# Pressure needed to reach a target lattice parameter a in LiNbO3 (R-3c)

Using PBEsol in Quantum ESPRESSO 7.5, we determine at which pressure the lattice parameter a of LiNbO3 (R-3c) comes to 5.068 Å, within 0.007 Å. The data set covers the settings 0, 4, 8, 12 and 16 GPa and no others.

Run one is made at 0 GPa. It gives 5.183 Å. Because pressure usually shortens the lattice parameters, a result that is too high tells us which side to search on. The next run uses 4 GPa and gives 5.141 Å. From the last two runs, a linear estimate places the target at roughly 11.0 GPa. The next run is at 12 GPa, the closest available setting, and yields 5.072 Å. That result is close enough to the target of 5.068 Å, and no further runs are needed.